### Setting the volume per atom of Ag2AuPd (Pmm2) through the biaxial strain in the (001) plane

Which biaxial strain in the (001) plane brings the volume per atom of Ag2AuPd (Pmm2) to 16.25 Å³? We accept anything within 0.02 Å³. To find out, we run PBEsol in SIESTA 5.4.2. Nothing between the listed points is computed. The available settings are -3, -2, -1 and 0 %.

First try: -3 %. That gives 15.84 Å³. Right now we are too low. From physics, stretching a crystal usually gives it more volume. So the next run should use -1 %. That run gives 16.10 Å³. A linear estimate from the last two points puts the target near +0.2 %. We run at 0 %, the closest available setting. That gives 16.26 Å³. This is close enough to 16.25 Å³. We are done, after three runs.